Among 12 crystals of three elements, a crystal with a maximum zone-centre phonon frequency without LO shift of 318.7 cm⁻¹, to within 20.0 cm⁻¹, was sought. Candidates were calculated one after another with MACE-MPA-0, using MACE. Previously calculated values of the volume per atom for the candidates were as follows.

\begin{tabular}{lrr}
\hline
candidate & structure & volume per atom (Å³) \\
\hline
Nb2MnB2 & P4/mbm & 11.355 \\
ZrVCu6 & Pmm2 & 13.618 \\
MoSnS4 & Cmmm & 21.583 \\
GaAuSe2 & R3m & 27.427 \\
GaCuS2 & P3m1 & 19.339 \\
YNbC2 & R-3m & 13.364 \\
TiAlN2 & P-4m2 & 11.261 \\
RbYTe2 & P6\_3/mmc & 38.184 \\
NiSi3P4 & I-42m & 17.351 \\
CrFeO3 & R32 & 10.505 \\
TaW2Mo3 & Cmm2 & 16.222 \\
Ni2AuBi & F-43m & 17.167 \\
\hline
\end{tabular}

Earlier results for crystals of three elements showed that those with a larger volume per atom mostly had a lower maximum zone-centre phonon frequency without LO shift, and this guided the choice of candidates. The search began with RbYTe2, which gave a maximum zone-centre phonon frequency without LO shift of 185.0 cm⁻¹. To raise the result, a candidate with a smaller volume per atom was selected, namely MoSnS4 (21.583 Å³). It gave 331.3 cm⁻¹. This result identified the crystal that had been sought, after two runs.